## A worked search: matching a target maximum atomic spin moment among crystals of the CsCl type

The task is to pick, from 12 crystals of the CsCl type, the one whose maximum atomic spin moment is 1.0 μB within 0.1 μB. We work through the candidates one by one, using SCAN in GPAW. The structures used here were relaxed beforehand with PBEsol, another method.

Earlier calculations give the density of states near the Fermi level for every candidate, as shown in the following table.

```
candidate  DOS within 0.2 eV of the Fermi level (states/eV per atom)
CoSi                                                            0.29
InCo                                                            0.57
CoCu                                                            0.82
FePt                                                            1.05
FeNi                                                            1.21
MnAu                                                            0.40
CoOs                                                            0.76
CoPt                                                            0.71
NbCo                                                            0.38
FePd                                                            1.02
CoAg                                                            0.69
CoPd                                                            0.73
```

When we look at earlier results for crystals of the CsCl type, a higher density of states near the Fermi level tends to go with a larger maximum atomic spin moment. That gives us a sensible way to choose.

1. Our first calculation is for CoPt, with a result of 2.2 μB.
2. We are above the target, so we go to NbCo, whose density of states near the Fermi level of 0.38 states/eV per atom is lower. This gives 1.6 μB.
3. The result is above the target. Following the rule of thumb, we move to a lower density of states near the Fermi level and choose CoSi (0.29 states/eV per atom), which gives 0.9 μB.

This crystal matches the target closely enough, and the search is complete.